Reaching a target band gap for KTaO3 (cubic perovskite) by adjusting the biaxial strain in the (001) plane

Our task concerns KTaO3 (cubic perovskite). We look for the biaxial strain in the (001) plane at which its band gap is 2.64 eV, within 0.01 eV. The calculations use r2SCAN and run in GPAW. Only the following settings can be chosen for a run: -2, -1, 0, +1 and +2 %.

Let us start with +1 %. The result is 2.55 eV.

The target is higher than this. With only one run, the direction is unknown. So we also calculate at 0 %, which yields 2.62 eV.

We moved in the right direction, but not far enough. The next run is further on, at -1 %. It gives 2.64 eV.

We have hit the target within the tolerance. The search is over.